Which of the films that contain zinc reaches a target electron affinity

The target is an electron affinity of 3.801 eV, with a tolerance of 0.040 eV. We compute candidates from 13 films that contain zinc one after the other, using r2SCAN in VASP 6.6.1. The structures come from a prior relaxation with PBE. The following table gives the band gap of the candidates, as obtained in earlier calculations.

```
candidate          crystal structure                     film  band gap (eV)
Zn2Hg3Te4Se(010)                  Cm                    6.7 Å            1.3
Mg5Zn2O7(110)                      –  10 Å, Zn at the surface            1.6
Zn4CdSe5(11-20)                  R3m                    6.2 Å            2.2
Zn4TeS3(10-10)                     –  13 Å, Te at the surface            1.2
ZnCdSeS(11-20)                  P3m1                    4.1 Å            2.9
ZnSe(110)                zinc blende                   16.2 Å            2.0
ZnSnO3(100)                     C2/m                   12.6 Å            1.1
ZnCd2SeS2(11-20)                P3m1                    8.3 Å            2.1
ZnSiN2(11-20)                    R3m                    9.3 Å            1.5
MgZnO2(11-20)                    R3m                    4.9 Å            2.5
CaZn2Sb2(10-11)                P-3m1                   10.4 Å            0.7
Ca2Zn2SeS3(11-20)               P3m1                    8.3 Å            2.9
Zn2SeS(10-10)                 P6_3mc                   10.3 Å            1.8
```

Among films that contain zinc, a larger band gap has mostly gone together with a smaller electron affinity in earlier results, and the search makes use of this. We start with ZnSnO3(100). The calculation gives 5.290 eV. Too high. Next comes MgZnO2(11-20), with a larger band gap of 2.5 eV. We obtain 3.242 eV. A straight line through the two latest results points to a band gap near 2.1 eV. Of the candidates left, ZnCd2SeS2(11-20) (2.1 eV) fits best. It gives 4.103 eV. Drawing a straight line through the last two results, we expect the target at a band gap of about 2.2 eV. The nearest candidate left is Zn4CdSe5(11-20) (2.2 eV), which yields 3.782 eV. The result lies within the tolerance. We take this crystal as the answer and end the search.